Among 13 crystals that contain gallium, we look for one with a band gap of 1.7 eV within 0.1 eV. PW91 calculations in Quantum ESPRESSO handle one candidate after the other. A prior relaxation with PBEsol provides the crystal structures for these calculations.

Each candidate comes with a known mean atomic mass, listed below.

```json
[
  {"candidate": "YGaIn2N4", "structure": "I-4", "mean atomic mass (u)": 56},
  {"candidate": "Al5GaN6", "structure": "C2/m", "mean atomic mass (u)": 24},
  {"candidate": "GaInO3", "structure": "R3", "mean atomic mass (u)": 47},
  {"candidate": "Sc5GaN6", "structure": "C2/m", "mean atomic mass (u)": 32},
  {"candidate": "Ga2AsP", "structure": "R3m", "mean atomic mass (u)": 61},
  {"candidate": "LuGaO3", "structure": "R3", "mean atomic mass (u)": 59},
  {"candidate": "ScGaN2", "structure": "P3m1", "mean atomic mass (u)": 36},
  {"candidate": "Al2GaSbAs2", "structure": "I-4m2", "mean atomic mass (u)": 66},
  {"candidate": "Al2GaSb3", "structure": "Imm2", "mean atomic mass (u)": 81},
  {"candidate": "AlGaIn2As2P2", "structure": "C2", "mean atomic mass (u)": 67},
  {"candidate": "YSc3Ga3In2N9", "structure": "P31m", "mean atomic mass (u)": 44},
  {"candidate": "Ga3AlN4", "structure": "Pm", "mean atomic mass (u)": 37},
  {"candidate": "Ga4InSb3P2", "structure": "R3m", "mean atomic mass (u)": 82}
]
```

In earlier results, crystals that contain gallium whose mean atomic mass is higher mostly show a band gap that is smaller. The choice of candidates relies on this.

We start with Al2GaSb3, whose band gap comes out as 0.8 eV. That is too low, so the next candidate has a lower mean atomic mass: Al2GaSbAs2, at 66 u. It gives 0.9 eV. The result falls short of the target. We pick GaInO3, with a lower mean atomic mass of 47 u, and obtain 1.7 eV. GaInO3 meets the target with 1.7 eV, after three runs.